At which share of Si replaced by Al does the lattice parameter b of ZrTi3Si4 (Pm) reach 3.6631 Å, to within 0.0010 Å? Calculations with PET-OMAD-S in UPET answer this. No setting other than 0, 3.12, 6.25 and 12.5 % can be run.

At 3.12 %, the first calculation gives 3.6590 Å.

This falls short, but a single run gives no direction. A second run, at 0 %, gives 3.6538 Å.

A straight line through the last two runs reaches the target at about 5.6 %. The nearest available setting, 6.25 %, gives 3.6637 Å.

This lies close enough to the target of 3.6631 Å, and the search stops after three runs.